I wanted to find the pressure at which AlInCu2O4 (P-6m2) had a lattice parameter a of 3.0695 Å, to within 0.0030 Å, and ran PBEsol calculations in VASP to find it. The calculations could only be run at 0, 2, 4 and 6 GPa.

At 4 GPa, the first result was 3.0309 Å.

Since pressure usually shortens the lattice parameters and the current value was too low, the next run went to 2 GPa. That run gave 3.0493 Å.

From a linear estimate based on the last two runs, the target lay at about −0.2 GPa. I used 0 GPa, the nearest setting available, and got 3.0688 Å.

Since that was close enough to 3.0695 Å, no further runs were needed.

The runs described above, in the order they were made, were as follows:

```
pressure (GPa),a (Å)
4,3.0309
2,3.0493
0,3.0688
```